# Tuning the transverse strain of Al2SbAs (R3m) by strain along [11-20] under uniaxial stress

For Al2SbAs (R3m), the question was at which strain along [11-20] under uniaxial stress its transverse strain would equal 0.3 %, to within 0.1 %. Runs with r2SCAN in VASP were made to answer it. Runs were possible at -2, -1, +1 and +2 % and at no intermediate or further settings.

At +2 %, the first run gave -0.5 %. Because a crystal that is stretched in one direction usually shrinks across it, and the value obtained so far was too low, the appropriate next setting was +1 %. It gave -0.2 %.

Drawing a straight line through the last two results placed the target near -0.7 %. The closest setting available was -1 %, and it gave 0.2 %. Since this fell within the tolerance, the search stopped after three runs.